A target shear modulus among crystals that contain bismuth

The search covers 13 crystals that contain bismuth, looking for a shear modulus of 8 GPa give or take 1 GPa. Each candidate is calculated in turn, with PET-OMat-S in UPET. From earlier calculations, the candidates have the following values of volume per atom.

```
candidate   structure  volume per atom (Å³)
In2Ni3Bi2        C2/m                19.986
CsK3Ag2Bi2         Pm                39.751
RbBiSe2          R-3m                33.040
InPd2BiSb2        R3m                24.410
SrAg2BiP         I4mm                24.762
Ag3BiS3           R3c                23.655
ZnBiS            Pnma                27.703
AlGa2BiP4          Pm                23.182
LaScBi2O6          R3                15.923
NbMnBi2         P-3m1                23.918
B3BiSbAs         P3m1                17.798
LaFeBiO        P4/nmm                21.221
LaNdBi2          R-3m                35.773
```

Earlier results for crystals that contain bismuth show that those with a larger volume per atom mostly have a lower shear modulus. This guides the choice here, though the rule is drawn from crystals that contain bismuth only.

1. The first candidate is InPd2BiSb2, with a shear modulus of 15 GPa.
2. Too high. The next candidate should have a larger volume per atom, so ZnBiS (27.703 Å³) is tried. It gives 9 GPa.

That result meets the target of 8 GPa, and the search stops after two runs.